Finding a target mean nearest-neighbour distance for BaPd2SbP (P4mm) by varying the biaxial strain in the (001) plane

Here we search for the biaxial strain in the (001) plane that gives BaPd2SbP (P4mm) a mean nearest-neighbour distance of 2.7115 Å, with a tolerance of 0.0010 Å, by running PBE calculations in VASP. Runs are available at -2, -1, 0, +1 and +2 % and at no other settings.

We start at +2 % and get 2.7171 Å. It helps to recall that stretching a crystal usually moves its atoms apart. With the value too high, this points us toward +1 %, which gives 2.7109 Å. That result is close enough to 2.7115 Å, and we can stop.